A search of films with (11-20) faces for a prescribed surface energy

For 12 films with (11-20) faces, the surface energy is not yet known. The crystal that reaches 2.27 J/m², within 0.09 J/m², is located by calculating the candidates successively with PBEsol in VASP. The table below gives, for each candidate, the mean nearest-neighbour distance obtained in earlier calculations.

| candidate | crystal structure | film | mean nearest-neighbour distance (Å) |
|---|---|---|---|
| ZnSe(11-20) | wurtzite | 7.9 Å | 2.3892 |
| TaNbC2(11-20) | P-6m2 | 9.2 Å | 2.0831 |
| Ga5As4P(11-20) | R3m | 4.0 Å | 2.3666 |
| TlAuP2(11-20) | R3m | 6.1 Å | 2.3458 |
| Al3CoCu(11-20) | P3m1 | 6.1 Å | 2.4042 |
| GaBSb2(11-20) | R3m | 6.0 Å | 2.2373 |
| AlCuTe2(11-20) | R-3m | 4.0 Å | 2.4645 |
| AlCuAg2(11-20) | P3m1 | 8.5 Å | 2.5463 |
| ZrHfN2(11-20) | P-6m2 | 4.7 Å | 2.1003 |
| SrMgCuSb2(11-20) | P3m1 | 4.4 Å | 2.7053 |
| YB2(11-20) | P6/mmm | 11.5 Å | 2.0600 |
| Al2GaInN4(11-20) | P3m1 | 6.5 Å | 1.8750 |

Among films with (11-20) faces, a larger mean nearest-neighbour distance has generally gone together with a lower surface energy in earlier results, and the search makes use of this.

Starting with SrMgCuSb2(11-20), one obtains a surface energy of 0.56 J/m². The value lies below the target. The search therefore turns to GaBSb2(11-20), whose mean nearest-neighbour distance of 2.2373 Å is smaller, and obtains 0.48 J/m². The calculation for GaBSb2(11-20) does not follow the rule of thumb, as the result moves away from the target. Other factors besides the mean nearest-neighbour distance are evidently involved, and further candidates are considered. Since the value is too low, YB2(11-20) is calculated next, its mean nearest-neighbour distance (2.0600 Å) being smaller. The result is 2.26 J/m². Since this result is within the tolerance, the crystal in question is the one looked for.